### Finding the thickness of a film with (101) faces that gives SrAlGaSe4 (P4/nbm) a target ionisation energy

Goal of this workflow: an ionisation energy of 5.56 eV (within 0.01 eV) for SrAlGaSe4 (P4/nbm), reached by adjusting the thickness of a film with (101) faces. Each run is a PBEsol calculation in VASP. The set of settings that can be run is fixed to 4.8, 7.2, 9.6 and 12 Å.

Our first setting is 12 Å, which gives 5.76 eV. With the first run at the end of the range already too high, every remaining candidate lies on one side. The workflow picks 7.2 Å and obtains 5.67 eV. That moved in the right direction, though not far enough. The next run is at 4.8 Å, further on, and gives 5.56 eV. This meets the target within the tolerance. The search took three runs in total.